At what biaxial strain in the (010) plane does the band gap of LaLuO3 (Pnma) come to 4.03 eV, within 0.01 eV? Calculations with PBEsol in SIESTA 5.4.2 provide the answer. Only a fixed set of settings could be run, namely -0.8, 0, +0.8 and +1.6 %.

My first calculation was made at 0 % and gave 4.16 eV. The result lay above the target, and with only one run the direction was unclear. A run at +1.6 % gave 4.04 eV. This is within the tolerance, so the search ended there after two runs.